The target is a band gap of 2.278 eV, with a tolerance of 0.200 eV, among 11 crystals of three elements. Each candidate is calculated in turn with LDA in ABINIT.

Known values of mean atomic mass for all candidates are listed here.

| candidate | mean atomic mass (u) |
|---|---|
| LiBO2 (P3m1) | 12 |
| ScAlPd2 (Heusler) | 71 |
| Sr4Te3O (Pm-3m) | 94 |
| ZrTaN2 (P-3m1) | 75 |
| HfGaAu2 (Heusler) | 161 |
| Hf3TiO8 (I-42m) | 59 |
| NaLi2Bi (Heusler) | 61 |
| Li8GeO6 (P6_3cm) | 15 |
| LiBTe2 (P3m1) | 68 |
| RuOs3Si4 (Im-3m) | 98 |
| Hf3SiO8 (Immm) | 58 |

Guided by earlier results for crystals of three elements, the search assumes that a higher mean atomic mass mostly means a smaller band gap.

Starting with ScAlPd2, the calculation gives 0.000 eV. That is too low, so a crystal with a lower mean atomic mass comes next: Li8GeO6, with 15 u. It gives 3.889 eV. Since the value is above the target, a candidate with a higher mean atomic mass is chosen: Hf3TiO8, at 59 u. Its result is 3.413 eV. Too high. The search turns to LiBTe2, whose mean atomic mass of 68 u is higher, and finds 0.000 eV. Following a straight line through the previous two results, a mean atomic mass of about 62 u should hit the target. The candidate nearest to that is NaLi2Bi (61 u), giving 0.330 eV. Outcome of the search: no match. From the guiding rule and the results so far, the mean atomic mass sought is between 59 u and 61 u. Among the candidates that remain untried, none has a value in this range. Of all the computed crystals, Hf3TiO8 came closest, at 3.413 eV.